To find a crystal with a maximum instantaneous d-shell moment of 4.2 μB, within 0.1 μB, candidates from a set of 14 crystals of space group Cmmm are calculated one by one. The calculations use PBEsol+DMFT in w2dynamics. Structural relaxation was done beforehand with PBEsol, and the values here were calculated on those structures. The calculations assume a paramagnet at 600 K. Previous calculations provide the maximum lasting d-shell moment of each candidate. They are summarised in the table below.

```
candidate,max. lasting moment of a d shell (μB)
CrCu5,4.0
MnNi7,3.4
NbSi3O8,0.2
MnCr5,0.4
CdCo6Hg2Si3,0.2
CdCo6Cu2Si3,0.2
MnPd7,4.1
MnPt7,3.9
NbGe3O8,0.2
CrPt5,3.2
Cr5Ni,0.6
AgPd3,0.1
Cr5Co,0.9
Cr5Fe,1.1
```

Among crystals of space group Cmmm, earlier results suggest that a larger maximum lasting d-shell moment mostly goes with a larger maximum instantaneous d-shell moment. The search uses this to choose the next candidate.

For the first candidate, CrPt5, the calculation gives 3.5 μB.

The last result is too low, so a crystal with a larger maximum lasting d-shell moment is next: MnPd7, whose maximum lasting d-shell moment is 4.1 μB. It gives 4.2 μB.

This is the crystal that was looked for, found after two runs.